This search concerns SnO (P4/nmm). We want its volume per atom to come to 16.18 Å³, within 0.02 Å³, by choosing the uniaxial strain along x. Each setting is calculated with PBEsol in the unnamed plane-wave code. Only a fixed set of settings is available. These are -3, -2.4, -1.8, -1.2, -0.6 and 0 %.

We begin with -1.8 %. This gives 15.89 Å³.

The last result was too low. The next step follows from the fact that stretching a crystal usually gives it more volume. We therefore try -0.6 %. The run gives 16.08 Å³.

A linear estimate from the last two runs points to about +0.03 %. We take the nearest setting, 0 %. The result is 16.18 Å³.

The tolerance is met. The search took three runs in total.